## Biaxial strain in the (0001) plane required for a chosen mean nearest-neighbour distance in Hf3Nb2C5 (R-3m)

Target: a mean nearest-neighbour distance of 2.269 Å for Hf3Nb2C5 (R-3m), to within 0.001 Å, by varying the biaxial strain in the (0001) plane. Calculations were done with LDA in VASP. We can carry out calculations at 0, +0.8, +1.6 and +2.4 %, and at no other settings.

The first run, at 0 %, gives 2.251 Å. At this stage the value is too low. Given that stretching a crystal usually moves its atoms apart, the next setting is +0.8 %, at 2.260 Å. The last two points, joined by a straight line, meet the target at about +1.60 %. We used +1.6 %, the nearest setting, which gives 2.269 Å. That is within the tolerance of the target, so the search stops here.

Every run mentioned above appears in the table that follows, listed in order of calculation.

<table>
<tr><th>strain (%)</th><th>mean nearest-neighbour distance (Å)</th></tr>
<tr><td>0</td><td>2.251</td></tr>
<tr><td>0.8</td><td>2.260</td></tr>
<tr><td>1.6</td><td>2.269</td></tr>
</table>